To find which of 8 crystals of space group R32 reaches a band gap of 1.906 eV within 0.060 eV, candidates are calculated in turn with AM05 in SIESTA. All crystals were first relaxed with r2SCAN, and the calculations were then performed on the relaxed structures. The following table lists the candidates together with their known mean atomic mass.

\begin{tabular}{lr}
\hline
candidate & mean atomic mass (u) \\
\hline
Nb3Pt2Mo3 & 120 \\
SrTiBi2O6 & 65 \\
SrSc2TiO6 & 32 \\
AlGaO3 & 29 \\
SrTiAl2O6 & 29 \\
GaInO3 & 47 \\
TaNbAg2O6 & 59 \\
SrTiGa2O6 & 37 \\
\hline
\end{tabular}

Among crystals of space group R32, a higher mean atomic mass has mostly gone together with a smaller band gap in earlier results, and the search uses this as a guide. The first candidate is TaNbAg2O6, and its band gap comes out as 1.425 eV. As the result falls short of the target, we turn to a crystal with a lower mean atomic mass, namely GaInO3 (47 u), which yields 1.577 eV. To raise the value toward the target, we move to a lower mean atomic mass with SrTiGa2O6, whose mean atomic mass is 37 u. Its result is 1.939 eV. That value is close enough to the target of 1.906 eV, so this crystal is the one sought.